**Selection among crystals that contain copper by volume per atom**

This section searches 13 crystals that contain copper for a volume per atom of 18.335 Å³ within 0.400 Å³, calculating one candidate at a time with PBEsol in the unnamed code. The following table lists the candidates together with the mean atomic mass of each, already known.

```
candidate,mean atomic mass (u)
TaCu3Se4 (P-43m),85.9
InFe3Cu4 (Pmmm),67.1
Cu3Ru (Cu3Au type),72.9
CoCu3 (R-3m),62.4
Cu3PSe2S2 (C2),55.5
ZrTiCu (P4/nmm),67.5
Hf2Cu (C2/m),140.2
ScHfCu2 (P4/mmm),87.6
Nb2CuIr (Pmm2),110.4
NiCu3 (P4/mmm),62.3
InNi2Cu (I4/mmm),73.9
TaCu3Te4 (P-43m),110.2
MnCuTe2 (P4/mmm),93.4
```

Among crystals that contain copper, a higher mean atomic mass has mostly gone with a larger volume per atom in earlier results, and the choice is made accordingly.

1. InNi2Cu is calculated first and gives 12.753 Å³.
2. The value lies below the target. Choosing a higher mean atomic mass, the next candidate is Nb2CuIr at 110.4 u, giving 15.132 Å³.
3. This is too low, so a crystal with a higher mean atomic mass is taken next: Hf2Cu, with a mean atomic mass of 140.2 u. It gives 18.247 Å³.

The crystal thus meets the target of 18.335 Å³, and no further candidate is examined.